Among 11 crystals that contain phosphorus, one is sought whose minimum direct gap lies within 0.100 eV of 2.734 eV. Each candidate is calculated in turn with GLLB-SC in GPAW 26.7.0. Geometries were taken from a prior relaxation with PBE. Known mean atomic mass of the candidates:

```
candidate         mean atomic mass (u)
GaInP2 (R3m)                      61.6
Sr2P2CCl2 (C2/m)                  45.7
GaInAsP (Pmn2_1)                  72.6
Li3PS4 (I-42m)                    22.5
Al4AsP3 (Amm2)                    34.5
AuSn2PO6 (Pmm2)                   56.1
Al2InAs2P (Imm2)                  58.3
AlGa6InP8 (Pm)                    50.5
AlGaInP3 (Imm2)                   50.7
Mg2PCl (P3m1)                     28.8
AlInP2 (P-4m2)                    50.9
```

Earlier work on crystals that contain phosphorus shows that a higher mean atomic mass is mostly found together with a smaller minimum direct gap, and this is used to direct the search. Candidate 1: Li3PS4. Result: 4.920 eV. Since the value lies above the target, AlGaInP3 is chosen for its higher mean atomic mass of 50.7 u. Its result is 2.362 eV. On a linear estimate the target corresponds to a mean atomic mass of about 46.6 u. Among those left, Sr2P2CCl2 lies closest with 45.7 u. Its result is 2.718 eV. This is the crystal that was sought, and the search ends.